Runs with rev-vdW-DF2 in CP2K are used to find the pressure at which the minimum direct gap of Sc3InO6 (Pm) equals 2.778 eV within 0.010 eV. Calculations are available only at the following settings: 0, 2, 4 and 8 GPa.

We start at 0 GPa and obtain 2.583 eV. The opening run took the outermost setting and fell short of the target. This leaves a single direction open. Moving to 2 GPa gives 2.632 eV. A straight line through the last two runs reaches the target at about 8.0 GPa. The nearest available setting is 8 GPa, which gives 2.777 eV. This lies within the tolerance of the target, so the search ends after three runs.